This protocol describes a search for the biaxial strain in the (11-20) plane at which the strain normal to the plane of Cu5AuI6 (P3m1) equals -1.69 % within 0.20 %. All runs use MACE-MPA-0 in MACE. No settings other than -2, -1, +1 and +2 % can be used for a run.

We begin with +1 %, which yields -1.09 %. Known from physics: a crystal that is stretched in a plane usually gets thinner across it. With the current value too high, the search moves to +2 % and obtains -2.12 %. Between +1 % and +2 % there is no further setting to try. Their results bracket the target of -1.69 %, but neither lies within the tolerance, so the search stops here. We report +2 % as the closest, with -2.12 %, and note that a linear interpolation places the target at about +1.6 %.